This search looked for the share of La replaced by Y that gave LaAlO3 (cubic perovskite) a lattice parameter a of 3.70 Å, within 0.01 Å. The lattice parameter a was calculated with PBEsol, using Quantum ESPRESSO 7.5. We were able to run the calculations at 0, 25, 50, 75 and 100 % and at no other settings.

A first run was made at 25 %. It gave 3.75 Å. The value was above the target. Since one run could not show the direction, a second run was made at 0 %, which gave 3.78 Å.

A straight line through the last two runs reached the target at about 67 %. The nearest available setting was 75 %, which gave 3.70 Å. As this was close enough to 3.70 Å, the search was finished.